## Screening crystals that contain oxygen for a specified band gap

Which of 8 crystals that contain oxygen has a band gap of 2.658 eV, to within 0.200 eV? To answer this, the band gap is calculated with HSE06@PBE in GPAW for one candidate at a time. The geometries were not optimised in this step, having previously been relaxed with PBE.

Each candidate is listed below with its mean atomic mass, which does not need to be calculated.

| candidate | mean atomic mass (u) |
|---|---|
| Al2SiO5 (P-1) | 20.3 |
| LaAlO3 (R-3c) | 42.8 |
| ZrSi2GeO8 (I-4) | 29.0 |
| HfWO5 (I4mm) | 63.2 |
| AlGaAg2O4 (P-3m1) | 47.1 |
| SnPbO2 (R3m) | 89.5 |
| HfSiSnO6 (P2) | 46.8 |
| HfGeO3 (cubic perovskite) | 59.8 |

In earlier results for crystals that contain oxygen, the mean atomic mass and the band gap mostly move in opposite directions, those with a higher mean atomic mass having a smaller band gap. This serves as a guide to the choice. The search begins with Al2SiO5, whose band gap is calculated to be 7.304 eV. To lower the result, the search moves to a higher mean atomic mass, selecting HfGeO3 (59.8 u). The value obtained is 2.773 eV. This identifies the crystal sought, and the search concludes after two runs.